Setting the volume per atom of Sr2ZrRuO6 (P4/mmm) by adjusting the strain along [001] under uniaxial stress

We want the strain along [001] under uniaxial stress at which Sr2ZrRuO6 (P4/mmm) has a volume per atom of 12.835 Å³, give or take 0.005 Å³, and find it with PBEsol in VASP. We can run calculations at -1.5, -1, -0.5 and 0 % and at no other settings.

We start at 0 %, which gives 12.930 Å³. The value so far is too high. Since stretching a crystal usually gives it more volume, the next run moves to −0.5 %, which gives 12.896 Å³.

From a straight line through the last two runs, the target should lie near −1.40 %. A run at −1.5 %, the nearest setting on offer, gives 12.832 Å³. This is within tolerance. The answer is −1.5 %, where the value is 12.832 Å³, found after three runs.